The density of NiSi2 (fluorite) as a function of share of Ni replaced by Ru, and where it hits the target

The aim is to find the share of Ni replaced by Ru at which NiSi2 (fluorite) has a density of 5.247 g/cm³, to within 0.050 g/cm³. The runs use PET-OMat-S in UPET 0.3.1. The settings available for the runs are 0, 25, 50, 75 and 100 %, and no others.

At 100 %, the first result is 5.704 g/cm³.

The value from the first run, made at the extreme setting, is too high. With only one direction left, we take 50 % next. The result is 5.270 g/cm³. The value lies within the tolerance of the target, so no further runs are needed.